### Search over share of As replaced by Sb for a target lattice parameter a of Al3GaAs3P (Pm)

The aim was to find the share of As replaced by Sb at which the lattice parameter a of Al3GaAs3P (Pm) reached 6.954 Å, within 0.020 Å. Each run was an r2SCAN calculation in VASP. The settings open to the runs were limited to 0, 33.3, 66.7 and 100 %.

A first run was made at 33.3 %, giving 6.668 Å.

The value fell short of the target, and one run alone gave no direction. A run at 0 % followed and gave 6.525 Å.

A straight line through the last two runs reached the target at about 100 %. The nearest available setting was 100 %, which gave 6.958 Å.

That value was close enough to 6.954 Å, and the search stopped there, having taken three runs.

The following table records every run described above, in order of execution.

| share replaced (%) | a (Å) |
|---|---|
| 33.3 | 6.668 |
| 0 | 6.525 |
| 100 | 6.958 |